I ask which of 9 crystals of space group P-6m2 that contain chlorine has a minimum optical phonon frequency of 33.50 cm⁻¹, within 0.90 cm⁻¹, and calculate the minimum optical phonon frequency for one candidate at a time with PET-MAD-S 1.6 in UPET. The following table collects the bulk moduli of the candidates, taken from earlier calculations.

| candidate | bulk modulus (GPa) |
|---|---|
| K4PCl | 15.6 |
| Rb4PCl | 13.4 |
| ScV2N2Cl | 152.3 |
| Tl3Br2Cl | 18.8 |
| Cs3BrCl2 | 13.6 |
| Rb3BrCl2 | 15.0 |
| Cs4PCl | 13.2 |
| Cs3Br2Cl | 12.5 |
| KSr2AsCl2 | 26.5 |

Among crystals of space group P-6m2 that contain chlorine, a higher bulk modulus has mostly gone with a higher minimum optical phonon frequency in earlier results. I let this guide which candidate to try. I start with K4PCl and obtain 49.83 cm⁻¹. Too high. I therefore pick Cs3Br2Cl, whose bulk modulus is lower at 12.5 GPa, and obtain 33.60 cm⁻¹. The search is complete after two runs, since this is the crystal sought.